**Which of the crystals that contain bismuth comes closest to a target mean nearest-neighbour distance?**

Among 15 crystals that contain bismuth, one with a mean nearest-neighbour distance of 2.934 Å, within 0.050 Å, is to be found. Candidates are calculated one by one with revTPSS in VASP. For each candidate, the mean atomic mass is known in advance. It is listed here.

| candidate | structure | mean atomic mass (u) |
|---|---|---|
| Cs2AgBiBr6 | Fm-3m | 106.21 |
| Ca3BiN | Pm-3m | 68.64 |
| RbMgBi | P4/nmm | 106.25 |
| Li2BiSbS4 | P4/mmm | 59.11 |
| BiSbTe3 | Cc | 142.71 |
| K2NbBiO6 | Fm-3m | 47.61 |
| KNaNbBiO6 | F-43m | 46.00 |
| BeBi3PS4 | P-43m | 88.35 |
| LiBiS2 | P4/mmm | 70.01 |
| LaBi2ClO4 | P4/mmm | 82.04 |
| LaAl2BiO6 | I-42m | 49.78 |
| LaBi | rock salt | 173.94 |
| MnBi | NiAs type | 131.96 |
| Ba3BiN | Pm-3m | 127.00 |
| BiFeO3 | R3m | 62.56 |

Earlier calculations on crystals that contain bismuth show that the mean nearest-neighbour distance mostly increases with the mean atomic mass. This rule, which we apply only to crystals that contain bismuth, guides the choice.

1. Starting with BeBi3PS4, we find a mean nearest-neighbour distance of 2.418 Å.
2. The result is below the target. The next candidate should have a higher mean atomic mass, so we take MnBi (131.96 u) and obtain 2.834 Å.
3. Drawing a straight line through the last two points, we expect the target near a mean atomic mass of 142.44 u. The closest remaining candidate is BiSbTe3, at 142.71 u, which yields 2.931 Å.

The result fits the target of 2.934 Å, so this is the crystal we wanted. In all, the search took three runs.